Among 14 crystals of four elements, one with an effective electron mass within 0.060 mₑ of 0.664 mₑ is sought. Calculations are performed with LAK in VASP 6.6.1 for a single candidate at a time. Prior to these calculations, all structures were relaxed with LDA.

The table below lists the band gap of the candidates, taken from earlier calculations.

| candidate | structure | band gap (eV) |
|---|---|---|
| SiGeSn6O16 | Pmmm | 2.435 |
| BaSrZr2O6 | Pmm2 | 4.065 |
| TaAlSi2O8 | I-4m2 | 4.770 |
| Al3Ga3Sb5P | P3m1 | 0.641 |
| YTaSi2O8 | I-4m2 | 4.236 |
| BaSrHf2O6 | P4/mmm | 4.565 |
| LiLaSn2O6 | Pmm2 | 2.866 |
| SrCaZr2O6 | Imm2 | 4.526 |
| Li2NbBiO6 | R3 | 2.136 |
| Lu2AlGaO6 | C2/m | 4.822 |
| Ba2ZrHfO6 | P4/mmm | 4.178 |
| ScTaSi2O8 | I-4m2 | 4.507 |
| Li4Zn4As3P | P-43m | 1.641 |
| NaLaSn2O6 | Pmm2 | 3.025 |

Among crystals of four elements, a larger band gap has in earlier results mostly gone with a larger effective electron mass, and the selection is guided accordingly.

The search begins with TaAlSi2O8, which gives 1.375 mₑ.

This is too high, so a crystal with a smaller band gap is taken next. The choice is NaLaSn2O6, with a band gap of 3.025 eV, and it gives 0.284 mₑ.

According to a linear estimate based on the last two results, the target corresponds to a band gap of about 3.633 eV. BaSrZr2O6, at 4.065 eV, is the closest candidate remaining and gives 0.611 mₑ.

It is thus the crystal that was sought, and the search ends here.